The aim of this series of runs is to find the biaxial strain in the (111) plane at which the mean nearest-neighbour distance of TiRuTe (half-Heusler) reaches 2.5982 Å, within 0.0050 Å. Each run is a PBEsol calculation in Quantum ESPRESSO. Runs can be carried out at 0, +1.5, +3 and +4.5 % and at no other settings.

The initial run is made at +4.5 % and gives 2.5386 Å.

The search began at one end of the settings, where the result turned out too low. Only one direction was left open after that, and the following run, at +3 %, gave 2.5688 Å.

From a straight line through the previous two points, the target should lie at about +1.5 %. The run at +1.5 %, the closest setting available, returns 2.5997 Å.

This is within the tolerance of the target, so the search ended here after three runs.